**Identification of a crystal with a target band gap among crystals of three elements**

Which of the 13 crystals of three elements has a band gap of 1.9 eV? A result within 0.2 eV is accepted, and the band gap is obtained for each candidate separately from PBE0@PBE calculations in GPAW 26.7.0. All structures used here had been relaxed beforehand, with LDA.

The following table gives the known mean atomic mass of every candidate.

| candidate | structure | mean atomic mass (u) |
|---|---|---|
| Sr3P2O8 | R-3m | 34.83 |
| Hf3SnO8 | P3m1 | 65.18 |
| ZrSiO4 | Cmmm | 30.55 |
| MgCdTe2 | P3m1 | 97.98 |
| SrSeS | Cc | 66.22 |
| YAlN2 | P-6m2 | 35.98 |
| SrLiSb | Pnma | 72.11 |
| CdSnO3 | R-3 | 55.82 |
| Ga2CdTe4 | I-4 | 108.89 |
| MgZn2S3 | Cc | 41.87 |
| In2CdTe4 | I-4 | 121.78 |
| NaNbO3 | R3c | 32.78 |
| Hg2GeSe4 | I-42m | 112.81 |

For crystals of three elements, earlier results indicate that the band gap is mostly smaller where the mean atomic mass is higher. This trend is used in choosing the next candidate.

The first candidate is Ga2CdTe4, and its band gap is found to be 2.4 eV. As the result is too high, Hg2GeSe4 is taken next, its mean atomic mass of 112.81 u being higher. The calculation gives 1.9 eV. Since the target of 1.9 eV is met within the tolerance, this crystal is taken as the answer.